Which of 10 crystals that contain magnesium has an effective hole mass of 0.54 mₑ, within 0.07 mₑ? Candidates are run in turn with PBEsol in VASP.

Earlier calculations give the following values of band gap for the candidates.

\begin{tabular}{lrr}
\hline
candidate & structure & band gap (eV) \\
\hline
MgZnTeSe & Pmm2 & 1.200 \\
MgCd5Te3Se3 & P3m1 & 0.300 \\
Mg3Zn3TeSe3S2 & Pm & 1.100 \\
Mg6Te5Se & P3m1 & 1.953 \\
MgZn3O4 & R3m & 0.994 \\
MgCd4HgSe6 & Cm & 0.493 \\
Mg6Te5Se & P31m & 2.265 \\
Mg4SiGeO8 & F-43m & 3.885 \\
Mg8ZnCdO10 & C2/m & 2.704 \\
MgHfAl2O6 & R32 & 3.787 \\
\hline
\end{tabular}

For crystals that contain magnesium, earlier results link a larger band gap to a mostly larger effective hole mass. The next candidate is chosen on that basis. MgCd5Te3Se3 is calculated first and gives 0.18 mₑ. This is too low, so a crystal with a larger band gap is next: MgZn3O4, with 0.994 eV. It gives 0.57 mₑ. The value agrees with 0.54 mₑ within tolerance, which identifies this crystal as the one being searched for.